Biaxial strain in the (001) plane required for a given strain normal to the plane of MgZnF4 (Cmmm)

This search looks for the biaxial strain in the (001) plane that gives MgZnF4 (Cmmm) a strain normal to the plane of −0.7 %, allowing 0.2 %. All runs are done in VASP 6.6.1 with PBE. The settings at which a run can be performed are -2, -1, +1 and +2 %, and no intermediate values are available.

The search starts at −1 %, which gives 0.8 %. +1 % is chosen next because the value so far is too high and a crystal that is stretched in a plane usually gets thinner across it. It gives −0.7 %. With this result inside the tolerance of the target, the search is complete.